### The bulk modulus of crystals that contain lanthanum: a screening for a specified value

Among 11 crystals that contain lanthanum, a crystal with a bulk modulus of 47.8 GPa, within 4.0 GPa, is sought. Candidates are calculated one after another with LDA, using GPAW.

The following table gives, for each candidate, the volume per atom taken from earlier calculations.

```
candidate           volume per atom (Å³)
LaB6 (Pm-3m)                       9.831
LaAs (rock salt)                  27.903
KLaO2 (R-3m)                      17.535
La2YAlO6 (R-3)                    12.529
LaAs (zinc blende)                37.025
LaYSn6 (Fm-3m)                    24.985
LaPd3 (Cu3Au type)                17.457
LaPdPb2 (P4/mmm)                  24.352
LaPd2Pb (P4/mmm)                  20.872
LaLuV2O8 (I-4m2)                  13.308
LaCu2 (P6/mmm)                    19.182
```

Earlier results show a trend for crystals that contain lanthanum: those with a larger volume per atom mostly have a lower bulk modulus. Candidates are chosen with this in mind.

For LaPd2Pb, the first candidate, the result is 103.0 GPa.

Because the result lies above the target, the choice falls on a crystal with a larger volume per atom, namely LaAs (rock salt) (27.903 Å³). The calculated value is 75.8 GPa.

A straight line through the last two results puts the target at a volume per atom of about 35.141 Å³. Of the remaining candidates, LaAs (zinc blende) comes closest (37.025 Å³), and it gives 47.7 GPa.

After three runs, LaAs (zinc blende) is found to meet the target, with 47.7 GPa.